Setting the film height of Sb2Te3 (single layer) through adjustment of the biaxial strain in its plane

For Sb2Te3 (single layer), the biaxial strain in its plane is sought at which the film height equals 7.24 Å within 0.01 Å. The search uses LDA as implemented in VASP. Only the settings -1, -0.5, 0, +0.5 and +1 % are available for these runs.

A first calculation at 0 % returns 7.32 Å. That is too high, but which way to go is not yet known from one run. A trial at -1 % gives 7.39 Å. A straight line through the last two runs reaches the target at about +1.14 %. The nearest available setting is +1 %, which gives 7.25 Å. This is within tolerance of the target, so the search ends here.